## Search for a target effective electron mass among crystals that contain zinc

This record addresses the following question: which of 11 crystals that contain zinc has an effective electron mass of 0.143 mₑ, within 0.010 mₑ? The effective electron mass is calculated for one candidate at a time with PBEsol in VASP 6.6.1.

The table below lists, for each candidate, the band gap obtained in earlier calculations.

```
candidate       structure  band gap (eV)
Zn2Cd2Ge3SnO12         R3          1.632
Mg3Zn6Cd3Se11S       P31m          0.902
Sc2Zn2CdO6            R3m          1.391
Mg6ZnSe7             R-3m          0.990
SrZnF4             P4/mmm          3.943
MgZn3Se4              R3m          1.375
Zn3Al2S6               R3          2.586
Zn6Te5Se               Cm          1.047
Rb3ZnCl5           I4/mcm          4.252
Zn6Se5S                Cm          1.343
MgZn2HgS4            P3m1          0.966
```

Earlier results for crystals that contain zinc show that those with a larger band gap mostly have a larger effective electron mass. This guides the choice of the next candidate.

The search starts with Sc2Zn2CdO6, which gives 0.312 mₑ. The value is above the target. Next comes a crystal with a smaller band gap: Mg3Zn6Cd3Se11S, at 0.902 eV. Its result is 0.105 mₑ. A straight line through the last two results puts the target at a band gap of about 0.992 eV. Of the remaining candidates, Mg6ZnSe7 comes nearest (0.990 eV) and gives 0.313 mₑ. As the result exceeds the target, the next candidate should have a smaller band gap. MgZn2HgS4, with 0.966 eV, yields 0.148 mₑ. This value lies within the tolerance, which identifies the crystal sought. The search stops after four runs.